A screen of crystals of three elements for a chosen minimum direct gap

The aim was to identify which of 10 crystals of three elements had a minimum direct gap of 1.31 eV within 0.20 eV. Candidates were calculated one after the other with DD-PBE0 in VASP. The crystal structures had been relaxed with HSE06+D3 before these calculations. The following table contains the mean atomic mass of all candidates, which was known in advance.

| candidate | mean atomic mass (u) |
|---|---|
| ScSiTe3 (P-31m) | 91.2 |
| H4C8N (P-1) | 8.8 |
| FeC5O5 (C2/c) | 17.8 |
| Bi2S2O (P4/nmm) | 99.6 |
| SeCO (R3m) | 35.7 |
| ScSiS3 (P-31m) | 33.8 |
| TeCO (R3m) | 51.9 |
| CSO (R3m) | 20.0 |
| ScSiSe3 (P-31m) | 62.0 |
| GaHgCl4 (P-1) | 68.7 |

Among crystals of three elements, a higher mean atomic mass had mostly gone with a smaller minimum direct gap in earlier results, and this was used to select the next candidate. First, 6.91 eV was obtained for FeC5O5. This result was too high, so a crystal with a higher mean atomic mass was taken next: ScSiTe3, with 91.2 u, gave 1.48 eV. This crystal was accordingly the one sought, and no further candidates were examined after two runs.